Search over share of Os replaced by Fe for In3Os (P4_2/mnm). Goal: formation energy = 0.025 eV/atom within 0.002 eV/atom. Runs: PET-OMat-S, UPET 0.3.1. Runs are available only at 0, 25, 50 and 100 %.

At 0 %: 0.020 eV/atom. Result of the first run is below the target. That run already sat at the limit of the range, so the search can only move one way. 25 % gives 0.029 eV/atom. Neither 0 % nor 25 % gives a value within tolerance, although the target of 0.025 eV/atom lies between the two results and no setting exists between them. 25 % is nearer, at 0.029 eV/atom. Interpolated setting for the target: about 14 %.